# Finding the biaxial strain in the (001) plane that gives ZrSi2O6 (C222) the wanted density

Calculations with VASP at the PBEsol level are employed to determine the biaxial strain in the (001) plane at which the density of ZrSi2O6 (C222) equals 2.59 g/cm³ within 0.01 g/cm³. In practice this question can only be addressed at -2.4, -1.2, 0, +1.2 and +2.4 %, since these are the only settings at which runs are possible.

The opening run is made at 0 % and returns 2.61 g/cm³. The result so far was too high, and since stretching a crystal usually lowers its density, the next run used +1.2 %, which gave 2.59 g/cm³. This value is within the tolerance of the target, so no further runs were needed, and the search was complete after two runs.